One at a time, 9 crystals of space group P3m1 that contain selenium are calculated with r2SCAN in GPAW until one reaches a maximum zone-centre phonon frequency without LO shift of 235.1 cm⁻¹, within 5.0 cm⁻¹. For each candidate, the bulk modulus from earlier calculations is as follows:

| candidate | bulk modulus (GPa) |
|---|---|
| ZnHgSe2 | 54.92 |
| Zn2Hg2SeS3 | 61.40 |
| Mg3HgSe2S2 | 53.89 |
| ZnCd2Te2Se | 46.88 |
| MgCdHgSe3 | 50.37 |
| Zn3HgSeS3 | 68.14 |
| Zn3HgSe2S2 | 65.42 |
| ZnCdSe2 | 56.37 |
| Zn3HgSe4 | 59.56 |

The choice draws on earlier results for crystals of space group P3m1 that contain selenium: there, a higher bulk modulus usually comes with a higher maximum zone-centre phonon frequency without LO shift.

Candidate one is Zn3HgSeS3, at 335.5 cm⁻¹. Too high, so the search moves to a lower bulk modulus and takes ZnCdSe2 (56.37 GPa), which yields 208.9 cm⁻¹. Drawing a straight line through the two latest points gives a bulk modulus near 58.81 GPa, so Zn3HgSe4 (59.56 GPa) is next. It gives 233.7 cm⁻¹. The target is met by Zn3HgSe4, at 233.7 cm⁻¹, after three runs.